Tuning the mean nearest-neighbour distance of ZnAlSbTe (R3m) by varying the share of Zn replaced by Mg

Using HSE06 in VASP 6.6.1, we searched for the share of Zn replaced by Mg at which ZnAlSbTe (R3m) has a mean nearest-neighbour distance of 2.6866 Å, within 0.0030 Å. Only 0, 33.3, 66.7 and 100 % are available as settings for the runs.

The run at 33.3 % gives 2.6649 Å.

Since the result is too low, we tried 66.7 % to see the trend. It gives 2.6869 Å.

The target was 2.6866 Å, and this result is within the tolerance. The search ended after two runs.